**Finding the biaxial strain in the (001) plane that gives AlInAs2 (P-4m2) a target density**

For AlInAs2 (P-4m2), the biaxial strain in the (001) plane giving a density of 4.837 g/cm³ within 0.010 g/cm³ is sought through PBEsol calculations in GPAW 26.7.0. Within this study, simulations are restricted to -2.4, -1.2, 0, +1.2 and +2.4 %.

We start at 0 % and obtain 4.780 g/cm³.

At this stage the result is too low. It is known that stretching a crystal usually lowers its density. The search therefore moves to -2.4 %, which yields 4.892 g/cm³.

Next comes -1.2 %, the setting closest to the linear estimate of about -1.2 %. It gives 4.834 g/cm³.

The result agrees with the target of 4.837 g/cm³ within the tolerance, and the search is complete.